Question: for which biaxial strain in the (0001) plane is the in-plane stress of SnS2 (CdI2 type) equal to -2.9 GPa, within 0.4 GPa? I settle it with calculations at the r2SCAN+D3(BJ) level in VASP. Only the following settings can be computed: -2, -1, +1 and +2 %.

Starting at -2 %, I get -3.6 GPa.

So far the value is too low. From physics, more stretching needs more tensile stress. I therefore continue with -1 %, and the result is -1.7 GPa. Between the neighbouring settings -2 % and -1 % the result passes the target of -2.9 GPa, but neither comes close enough. The nearest is -2 % at -3.6 GPa. Interpolating linearly, I estimate the target would be reached at about -1.6 %.